Which of 12 crystals of space group P4/mmm that contain ruthenium has a density of states near the Fermi level of 0.162 states/eV per atom, within 0.030 states/eV per atom? Calculations with r2SCAN in VASP answer this, one candidate at a time. Earlier calculations provide the mean nearest-neighbour distance for every candidate, as collected below.

```
candidate   mean nearest-neighbour distance (Å)
Ti2TaAlRu4                                 2.66
KRu2BiO6                                   2.10
Al2CuIrRu2                                 2.57
TiRu2Mo                                    2.64
LiLaRu2O6                                  2.08
Nb2CuRu                                    2.72
NiRu2Si2Ge                                 2.50
TiNb2Ru3                                   2.69
Ti2TaRu4W                                  2.69
Ru3WSi2                                    2.52
Sr2TaRuO6                                  2.12
IrRuSi2                                    2.55
```

The candidates are chosen with a rule drawn from earlier results for crystals of space group P4/mmm that contain ruthenium, in which those with a larger mean nearest-neighbour distance have mostly shown a higher density of states near the Fermi level.

1. For the first candidate, IrRuSi2, the density of states near the Fermi level is found to be 0.596 states/eV per atom.
2. Since the result exceeds the target, we turn to a smaller mean nearest-neighbour distance and take Sr2TaRuO6, with 2.12 Å, which gives 0.191 states/eV per atom.

That agrees with 0.162 states/eV per atom within the tolerance, so this crystal is the one we were looking for.